Matching a required electron affinity within films that contain iodine

To find an electron affinity of 1.381 eV within 0.090 eV among 8 films that contain iodine, the candidates are calculated one by one with PBE in Quantum ESPRESSO 7.5. Earlier calculations provide the band gap for all candidates. These values are collected below.

| candidate | crystal structure | film | band gap (eV) |
|---|---|---|---|
| MgHf2IN3(110) | P4/mmm | 6.7 Å | 0.5 |
| Tl3ICl2(11-20) | P-6m2 | 9.2 Å | 2.6 |
| GaInBiI(10-10) | P6_3mc | 13.2 Å | 0.3 |
| Y3C2I(11-20) | P-3m1 | 7.5 Å | 0.5 |
| RbNaHI(110) | P4mm | 6.1 Å | 3.2 |
| CsInI2(10-10) | P-3m1 | 4.5 Å | 2.3 |
| Ca2PI(11-20) | R-3m | 8.6 Å | 1.5 |
| K2IBr(110) | P4/mmm | 14.8 Å | 3.3 |

Within films that contain iodine, earlier results link a larger band gap to a smaller value of electron affinity in most cases. The candidates are chosen accordingly.

Starting with GaInBiI(10-10), the electron affinity is found to be 4.516 eV.

To bring the value down, the next candidate is RbNaHI(110), with a larger band gap of 3.2 eV. Its result is 1.395 eV.

The crystal therefore meets the requirement, and no further candidate is examined.